Here is the question. Which of these 11 films that contain oxygen has an electron affinity of 4.23 eV, within 0.08 eV? We calculate the electron affinity one candidate at a time, with r2SCAN in the unnamed code.

First, the known values. Earlier calculations give each candidate's band gap, as listed here.

\begin{tabular}{lrrr}
\hline
candidate & crystal structure & film & band gap (eV) \\
\hline
RbReO4(001) & I4\_1/a & 13.0 Å & 4.72 \\
AmRbO2F2(11-20) & R-3m & 8.5 Å & 0.67 \\
SnO2(101) & rutile & 10.7 Å & 1.29 \\
ThZrTiO6(010) & Cm & 3.9 Å & 4.20 \\
Si6SO11(10-11) & – & 14 Å, S at the surface & 1.62 \\
GaHO2(010) & Pnma & 5.9 Å & 3.60 \\
Li3AlGa2O6(010) & Cm & 13.8 Å & 2.21 \\
Mg2ZnCdO4(11-20) & P3m1 & 6.7 Å & 2.04 \\
SrSnO3(001) & Pnma & 8.6 Å & 1.83 \\
SiO2(10-11) & – & 14 Å, O at the surface & 2.83 \\
Si6SeO11(10-11) & – & 14 Å, Se at the surface & 1.71 \\
\hline
\end{tabular}

Earlier results give us a hint for films that contain oxygen. Those with a larger band gap mostly have a smaller electron affinity. We let this guide the choice. We start with Si6SO11(10-11). The result is 5.08 eV. Too high. We move to SiO2(10-11), whose band gap is larger at 2.83 eV. That gives 4.25 eV. That is close enough to the target. This crystal is the one, and it took two runs to find.